Which of these 8 crystals that contain aluminium has a density of states near the Fermi level of 0.304 states/eV per atom, within 0.010 states/eV per atom? We find out by running LDA in Quantum ESPRESSO 7.5 on one candidate at a time. We don't relax the structures in these runs. That step uses PBE+D3(BJ), a different method, and happens first.

Here is the mean atomic mass for all the candidates, known before we begin:

| candidate | mean atomic mass (u) |
|---|---|
| NbAlTe4 (P2/m) | 105.05 |
| Al2SnPbO6 (P-3m1) | 47.59 |
| AlInO2 (P4/mmm) | 43.45 |
| AlPd4RuI2 (I4/mmm) | 100.94 |
| Al2B2PN3 (P3m1) | 18.57 |
| Al2TeSe2 (R-3m) | 67.90 |
| AlAuPCl (R3m) | 72.59 |
| Al2B2SbN3 (P3m1) | 29.92 |

For crystals that contain aluminium, earlier results tell us something useful: when the mean atomic mass is higher, the density of states near the Fermi level is mostly higher too. So we let the mean atomic mass steer the search. First up is Al2B2SbN3. It comes out at 0.090 states/eV per atom. That is too low, so we pick a crystal with a higher mean atomic mass: Al2SnPbO6, at 47.59 u, which gives 0.106 states/eV per atom. Since we're below the target, we try AlAuPCl, with its higher mean atomic mass of 72.59 u. It gives 0.268 states/eV per atom. Too low. We move to a higher mean atomic mass and take AlPd4RuI2, whose mean atomic mass is 100.94 u. It gives 0.883 states/eV per atom. Look at what the four runs give us. Together with the search rule, they say the crystal we want has a mean atomic mass between 72.59 u and 100.94 u, with 0.304 states/eV per atom as the aim. No candidate we have not tried yet lands in that range, so the search stops here. The nearest value belongs to AlAuPCl, at 0.268 states/eV per atom.